Which of the crystals of three elements comes closest to a target minimum direct gap?

Problem: among 12 crystals of three elements, find one with a minimum direct gap within 0.080 eV of 1.887 eV. Method: PBEsol, in VASP, calculating one candidate after another. For each candidate, the formation energy is available from earlier calculations, as listed here.

| candidate | structure | formation energy (eV/atom) |
|---|---|---|
| SrMoSe4 | I4_1/a | -0.70 |
| Sc2Pb2Te5 | Cm | -0.76 |
| CaMg2P2 | P-3m1 | -0.97 |
| CsAsI4 | Cmmm | -0.74 |
| Y2Al3N5 | Immm | -1.27 |
| Pb5Se3S2 | C2/m | -0.54 |
| LiTlI2 | P4/mmm | -0.91 |
| SrHF | P4/nmm | -2.26 |
| InAg3S2 | Ibam | 0.00 |
| Sc5AlN6 | Cm | -1.81 |
| NbCu3Te4 | P-43m | -0.25 |
| Cd4HgS5 | Imm2 | -0.53 |

Earlier calculations on crystals of three elements show that the minimum direct gap mostly decreases as the formation energy increases. This rule, which we apply only to crystals of three elements, guides the choice. We start with CaMg2P2. The calculation gives 2.352 eV. Too high. We therefore choose Pb5Se3S2, whose formation energy is higher (-0.54 eV/atom), and find 0.182 eV. The linear estimate from the last two results is a formation energy of about -0.88 eV/atom. We take LiTlI2, whose formation energy of -0.91 eV/atom is nearest, and obtain 1.860 eV. We have found the crystal we were looking for, which ends the search.